Using the biaxial strain in its plane to reach a given film height for PbIF (single layer)

The task is to find the biaxial strain in its plane at which PbIF (single layer) has a film height of 6.168 Å, within 0.020 Å. The calculations are carried out with vdW-DF-cx in SIESTA. Calculations can only be run at the following settings: -1.5, -0.75, 0, +0.75 and +1.5 %.

The first calculation is made at 0 % and gives 6.218 Å. The result is above the target. To find which way to go, we make a second run at −0.75 %, which gives 6.293 Å.

From a straight line through the two most recent points, the target lies near +0.50 %. At +0.75 %, the nearest available setting, the result is 6.140 Å. The search ends without a match. Settings 0 % and +0.75 % are neighbours and their results lie on either side of 6.168 Å, but both miss the tolerance. Of the two, +0.75 % comes closest with 6.140 Å. Joining the two results with a straight line gives an estimate of about +0.48 % for the target.

For reference, all of the runs are collected in the following table in the order they were made.

```
strain (%)  height (Å)
0                6.218
−0.75            6.293
0.75             6.140
```